# Searching crystals of space group P3m1 for a chosen mean nearest-neighbour distance

We're looking among 14 crystals of space group P3m1 for one with a mean nearest-neighbour distance of 2.72 Å, give or take 0.01 Å. Each candidate is calculated with LDA in SIESTA, one after the other.

For each candidate the mean atomic mass is already available, as listed below.

| candidate | mean atomic mass (u) |
|---|---|
| Ge3Sn2Pb4C3 | 110 |
| AlSiPS | 30 |
| GaIn2S4 | 61 |
| AlInP2 | 51 |
| TaWSe2S2 | 98 |
| GaInS2 | 62 |
| Cu5AuBr6 | 83 |
| ReSnSe2S2 | 88 |
| CuAgI2 | 106 |
| InAgAu3 | 163 |
| WMoTe2SeS | 108 |
| Zn3SeS2 | 57 |
| AlIn5N6 | 57 |
| TaSnPbC | 130 |

We can lean on what is known for crystals of space group P3m1. There, those with a higher mean atomic mass have mostly shown a larger mean nearest-neighbour distance, and this guides the choice.

Let's begin with TaSnPbC. Its mean nearest-neighbour distance is 2.35 Å.

The result is below the target, so we pick a crystal with a higher mean atomic mass, namely InAgAu3 at 163 u, and get 2.71 Å.

That is within the tolerance, so this crystal is the one we were looking for, found after two runs.